### Matching a set lattice parameter a for Ga2SeS (single layer) by varying the share of Se replaced by Te

This entry records a search for the share of Se replaced by Te that brings the lattice parameter a of Ga2SeS (single layer) to 3.702 Å, with a tolerance of 0.008 Å. Each run uses LDA in GPAW 26.7.0. The settings open to calculation are limited to 0, 25, 50, 75 and 100 %.

The initial calculation, at 25 %, returns 3.668 Å. As the result is too low and the direction is not yet known, a further run is made at 75 %. This gives 3.748 Å.

A straight line through the last two runs reaches the target at about 46 %. The nearest available setting is 50 %, which gives 3.703 Å. This lies within the tolerance, so the search ends here.